The question is at which pressure the volume per atom of Be2C (antifluorite) reaches 6.368 Å³, within 0.030 Å³. Calculations with PBEsol in Quantum ESPRESSO provide the answer. Calculations are available only at 0, 5, 10, 15 and 20 GPa, so the search is confined to these settings.

The value obtained at 0 GPa, the starting point, is 6.672 Å³. Because pressure lowers the volume per atom, a result that is too high points to the side of the range where 5 GPa lies, and the run at that setting gave 6.519 Å³. Drawing a straight line through the last two points suggests a setting of about 9.9 GPa. The calculation at 10 GPa, the nearest possible value, gives 6.381 Å³. That result falls within the tolerance, which brought the search to an end.